A band gap of 3.796 eV, within 0.100 eV, is wanted from one of 11 crystals of space group R3m. Calculations with PBE in Quantum ESPRESSO test the candidates one after another.

The formation energy of every candidate is known from earlier calculations. The table lists them.

```
candidate,formation energy (eV/atom)
Hf2Ti2C3N,-1.14
CaMgPI,-1.17
Ca2ZrHfO6,-3.20
VBC2,0.38
MgZn3SnO6,-1.60
SrNb3C6,0.09
NaLiICl,-1.54
Cs2HfI3Cl3,-1.74
In2AsP,-0.24
Al6InSb7,-0.15
Ga2In5Sb7,-0.12
```

In crystals of space group R3m, a higher formation energy tends to come with a smaller band gap. Earlier results show this, and it steers the next pick.

The first calculation, for MgZn3SnO6, gives a band gap of 0.219 eV. The result falls short of the target, so a lower formation energy is needed. Ca2ZrHfO6 has −3.20 eV/atom and gives 3.761 eV. The target was 3.796 eV, and this crystal meets it. We stop after two runs.